This search asks which of 9 crystals that contain gallium reaches a minimum direct gap of 2.516 eV, within 0.080 eV. We use PBE+D3 in PySCF 2.15.1 and calculate one candidate at a time. The structures themselves come from an earlier relaxation with PBE, not from the method used for the properties. To guide the search, we can use the mean atomic mass of each candidate, which is already known and given in the table.

| candidate | structure | mean atomic mass (u) |
|---|---|---|
| GaAlN2 | P3m1 | 31.2 |
| Ga3AlAs4 | P3m1 | 67.0 |
| GaAlP2 | Pmn2_1 | 39.7 |
| GaAlN2 | Pmn2_1 | 31.2 |
| GaAlSb2 | Pmn2_1 | 85.1 |
| AlGa3P4 | P3m1 | 45.0 |
| Ga2AsP | P3m1 | 61.3 |
| AlGa2InO6 | R3 | 37.7 |
| GaAlAs2 | Pmn2_1 | 61.6 |

Our choice was guided by earlier results for crystals that contain gallium, which show that those with a higher mean atomic mass mostly have a smaller minimum direct gap.

The first candidate is GaAlP2, and its minimum direct gap comes out as 1.675 eV.

We need to bring the value up, so the next crystal should have a lower mean atomic mass. We pick GaAlN2 (P3m1) (31.2 u) and get 2.619 eV.

The result is above the target. Following the rule of thumb, we turn to a higher mean atomic mass and try AlGa2InO6 (37.7 u), which gives 2.522 eV.

This is the crystal we were looking for, so the search ends here after three runs.